This entry seeks, among 12 films that contain phosphorus, one with an ionisation energy of 5.04 eV, within 0.03 eV. The ionisation energy is calculated for one candidate at a time with LDA in CP2K. Earlier calculations give the band gap of each candidate, as listed below.

| candidate | crystal structure | film | band gap (eV) |
|---|---|---|---|
| BP(110) | zinc blende | 19.2 Å | 0.285 |
| In3As2P(100) | C2 | 12.6 Å | 0.693 |
| Si15P2N18(0001) | – | 7 Å, P at the surface | 1.412 |
| GaInSbP(11-20) | P3m1 | 6.3 Å | 0.188 |
| GaIn2P3(010) | Imm2 | 6.1 Å | 0.453 |
| GaP(110) | zinc blende | 9.6 Å | 0.831 |
| B6P(0001) | R-3m | 7.9 Å | 1.139 |
| Zn7Al7As2P5S7(11-20) | – | 13 Å, As at the surface | 1.707 |
| GaInP2(11-20) | R3m | 7.9 Å | 0.923 |
| Zn2Ge2As3P(110) | – | 8 Å, P at the surface | 0.454 |
| Al3AsP2(100) | Pmn2_1 | 9.9 Å | 0.885 |
| In2AsP(11-20) | P3m1 | 8.4 Å | 1.260 |

For films that contain phosphorus, earlier results show that the ionisation energy is mostly higher where the band gap is larger. This rule guides which candidate comes next.

1. The first candidate is GaIn2P3(010), with an ionisation energy of 5.19 eV.
2. Too high a value calls for a smaller band gap. The candidate BP(110), with 0.285 eV, is calculated next and gives 5.63 eV.
3. The result for BP(110) moved away from the target, against the rule of thumb, so the band gap is not all that counts. Since the result exceeds the target, GaInSbP(11-20) follows, its band gap being smaller at 0.188 eV. The result is 5.05 eV.

With this result, the crystal sought has been found, and the search stops after three runs.